Calculations with PBEsol0 in VASP were used to find the share of N replaced by As at which the volume per atom of BN (zinc blende) is 9.6 Å³, within 0.4 Å³. There are no runs outside 0, 25, 50, 75 and 100 %, so intermediate settings cannot be checked.

The initial calculation at 100 % gives 13.4 Å³. Too high at the extreme setting means the remaining settings are all on one side. The next run uses 50 % and returns 9.3 Å³. Within tolerance. The answer is 50 %, with 9.3 Å³ (two runs in total).